Search over shear strain between [110] and [001] for a set minimum direct gap of BaTiO3 (cubic perovskite)

The question is which shear strain between [110] and [001] brings the minimum direct gap of BaTiO3 (cubic perovskite) to 3.042 eV, within 0.006 eV. Calculations with G0W0@PBE in ABINIT answer it. The geometries are PBEsol-relaxed. The set of possible settings is limited to 0, +0.75, +1.5 and +2.25 %.

Run one is at 0 %. It gives 3.168 eV. The first setting lay at the edge of the range. The resulting value was too high. The search could only continue in one direction. It continued with +1.5 %. The value there is 3.087 eV. The linear estimate from the last two runs is about +2.33 %. The closest setting on offer is +2.25 %. The result is 3.044 eV. This meets the target of 3.042 eV within the tolerance. The search stops after three runs.